For BN (zinc blende), the biaxial strain in the (110) plane is sought at which the mean nearest-neighbour distance equals 1.5475 Å within a tolerance of 0.0020 Å. The calculations are done with PBEsol in GPAW 26.7.0. Runs are possible at -3, -2, -1 and 0 %, and at no intermediate or other setting.

A first run is made at -3 %. It gives 1.5183 Å. The result so far is too low, and since stretching a crystal usually moves its atoms apart, the setting -1 % is the appropriate next step. It gives 1.5462 Å. This lies within the tolerance of the target value, and no further runs are needed.